**Finding the biaxial strain in the (001) plane that gives Na2GeO3 (Cmc2_1) a chosen mean nearest-neighbour distance**

Calculations with r2SCAN in VASP are used to find the biaxial strain in the (001) plane at which the mean nearest-neighbour distance of Na2GeO3 (Cmc2_1) comes to 1.949 Å, within 0.003 Å. Runs are possible at -3, -1.5, 0, +1.5 and +3 %, and not at any setting in between.

The first run, at 0 %, gives 1.924 Å. Here the value is too low, and stretching a crystal usually moves its atoms apart. This points to +1.5 % as the next setting, which yields 1.942 Å.

The value moved toward the target without reaching it. Going further, to +3 %, gives 1.958 Å. Since the results for +1.5 % and +3 % bracket 1.949 Å but neither is within the tolerance, no available setting meets the target. The closest result, 1.942 Å, comes from +1.5 %. A linear estimate between the two puts the target at approximately +2.2 %.